Find the biaxial strain in the (110) plane for which the band gap of ZrSO (P4/nmm) equals 1.602 eV, within 0.004 eV. The calculations use HSE06 and run in VASP. All structures were first relaxed. This was done with r2SCAN. A calculation is possible at -3.6, -2.4, -1.2 and 0 %, but at no other setting.

At -2.4 %, the first calculation gives 1.616 eV. The value is above the target. We do not yet know the direction. A second run at -1.2 % gives 1.644 eV. Wrong direction. Next is -3.6 %, on the other side, which gives 1.601 eV. This meets the target of 1.602 eV within the tolerance. The search took three runs.